## Finding a crystal with a wanted density among crystals that contain oxygen

Among 9 crystals that contain oxygen, I looked for one with a density of 7.710 g/cm³, within 0.100 g/cm³, calculating the density with PBEsol in GPAW for one candidate at a time.

The mean atomic mass is already known for every candidate and is listed below:

| candidate | mean atomic mass (u) |
|---|---|
| SiGeSn2O8 (I-4) | 38.8 |
| ZrHf3O8 (Amm2) | 62.9 |
| Ti3O (P312) | 39.9 |
| LaVO3 (cubic perovskite) | 47.6 |
| Ta2NbVO8 (Cmm2) | 52.8 |
| MgZn2O3 (Cm) | 33.8 |
| PbAs2O6 (P-31m) | 50.3 |
| LaLuO3 (P3m1) | 72.4 |
| Hf2WSiO8 (I-4m2) | 58.1 |

The search was guided by a trend seen in earlier results for crystals that contain oxygen, namely that a higher mean atomic mass mostly comes with a higher density.

I began with Ti3O, whose density came out as 5.002 g/cm³.

To bring the value up, the next crystal needed a higher mean atomic mass. I took ZrHf3O8, with 62.9 u, and the result was 9.542 g/cm³.

Joining the last two results by a straight line suggests a mean atomic mass of about 53.6 u. I took Ta2NbVO8 (52.8 u), the nearest of those left, and obtained 7.719 g/cm³.

That result identifies the crystal I was looking for, and no further candidates were examined.